This search looks for the biaxial strain in the (001) plane giving AlB3PN3 (Cm) a minimum direct gap of 1.62 eV, with a tolerance of 0.03 eV. Each run is a PBEsol calculation in SIESTA 5.4.2. Worth bearing in mind that runs are limited to 0, +1, +2 and +3 %.

At 0 % the calculation returns 0.92 eV. Value too low on the first run, at the limit of the range. With only one side left to try, +1 % is the obvious next step. It returns 1.16 eV. A straight line through the last two runs reaches the target at about +2.9 %. The nearest setting available is +3 %, which gives 1.61 eV. That is within the tolerance of the target, so the search stops here after three runs.